Problem: which of the 9 crystals of space group Pmmm has a maximum zone-centre phonon frequency without LO shift of 392.10 cm⁻¹, to within 5.00 cm⁻¹? The maximum zone-centre phonon frequency without LO shift is calculated with PET-MAD-S 1.6 in UPET 0.3.1, one candidate at a time. We begin with the volume per atom of each candidate, known from earlier calculations.

| candidate | volume per atom (Å³) |
|---|---|
| HfTi7Si8 | 14.863 |
| CaZrIn10Rh2 | 22.325 |
| TiVSi2 | 13.575 |
| TiPb3F10 | 13.478 |
| LiY2Zn8In | 17.956 |
| Hf2NbVSi4 | 15.980 |
| Zr2NbVSi4 | 16.294 |
| ZrTi2NbSi4 | 15.755 |
| Ti2NbVSi4 | 14.335 |

We are guided by earlier results for crystals of space group Pmmm: where the volume per atom is larger, the maximum zone-centre phonon frequency without LO shift is mostly lower.

First, Zr2NbVSi4: 373.30 cm⁻¹. Since the value falls short of the target, we choose a smaller volume per atom: ZrTi2NbSi4 (15.755 Å³), which gives 395.21 cm⁻¹. This is the crystal we were looking for, so the search ends here.